# Which biaxial strain in the (001) plane gives Si3Sn (P-4m2) the in-plane stress I wanted

I wanted to find the biaxial strain in the (001) plane at which Si3Sn (P-4m2) has an in-plane stress of -2.39 GPa, give or take 0.20 GPa, and used LDA in the unnamed code to get there. I can only run the calculations at -1.6, -0.8, +0.8 and +1.6 %, so the answer has to come from one of those settings.

I started at +1.6 % and got 2.04 GPa. At this point the value is too high. Since more stretching needs more tensile stress, I moved to +0.8 %, which gave 1.05 GPa. The straight line through the last two results hits the target around -1.98 %. The closest setting is -1.6 %, and that gives -2.27 GPa. This is close enough to -2.39 GPa, so no further runs were needed.